Finding the pressure that gives Ga3In4Sb4As3 (Cm) a chosen band gap

This search uses HSEsol in VASP to find the pressure at which Ga3In4Sb4As3 (Cm) reaches a band gap of 0.77 eV within 0.02 eV. Keep in mind that a different method, r2SCAN, was used to relax the crystal structures before these calculations were done. Runs were not possible at arbitrary settings. We could use 0, 1.5, 3 and 4.5 GPa and no others.

Our first calculation is at 0 GPa. The result is 0.30 eV. With the starting setting at one extreme and its result too low, the remaining options all lay in one direction. Following that direction, 3 GPa was run next and gave 0.63 eV.

A straight line through the last two runs reaches the target at about 4.3 GPa. The nearest available setting is 4.5 GPa, which gives 0.77 eV. The value is within the tolerance, which completes the search after three runs.